**Finding the biaxial strain in the (100) plane that gives Sr3ZrHfTiO9 (Amm2) a chosen density**

We want to find the biaxial strain in the (100) plane at which Sr3ZrHfTiO9 (Amm2) has a density of 6.328 g/cm³, give or take 0.010 g/cm³. To get there we run LDA calculations in VASP 6.6.1. The list of possible settings is short: -1.5, -0.75, 0, +0.75 and +1.5 %. Nothing outside that list can be run.

A first run at 0 % gives 6.197 g/cm³. The value so far is too low. We know that stretching a crystal usually lowers its density, so the next setting should be on the side this points to. That is -0.75 %, and it gives 6.262 g/cm³.

A straight line through the two most recent points crosses the target at about -1.51 %. Running at the nearest setting, -1.5 %, gives 6.330 g/cm³. That is within the tolerance of the target, so the search ends here.